A search of crystals that contain rubidium for a prescribed band gap

The aim is to identify, among 9 crystals that contain rubidium, a crystal with a band gap within 0.080 eV of 1.515 eV. The band gap is obtained with PBEsol in VASP for a single candidate at a time. The formation energy of each candidate, known from earlier calculations, is listed in the table below.

```
candidate	formation energy (eV/atom)
Rb2GaAuH6 (Fm-3m)	-0.074
RbCOF3 (P2_1/c)	-2.056
CsRbHfI6 (F-43m)	-1.432
CsRbGe2Cl6 (P4/mmm)	-1.356
Cs2Rb2NCl (Pm)	-0.308
Rb2OsBr3Cl3 (Fmm2)	-1.136
Rb2Pt3S4 (Fmmm)	-0.742
Rb2TiBr2Cl4 (Imm2)	-1.795
RbZrFeAs2 (I-4m2)	-0.494
```

The choice follows a trend seen in earlier results for crystals that contain rubidium, in which a higher formation energy mostly goes with a smaller band gap.

For Rb2OsBr3Cl3, the first candidate, the calculation yields 0.000 eV. As the result falls short of the target, the next candidate should have a lower formation energy. Rb2TiBr2Cl4, with -1.795 eV/atom, gives 1.490 eV. The search thus ends with this crystal, whose value matches the target of 1.515 eV within the tolerance.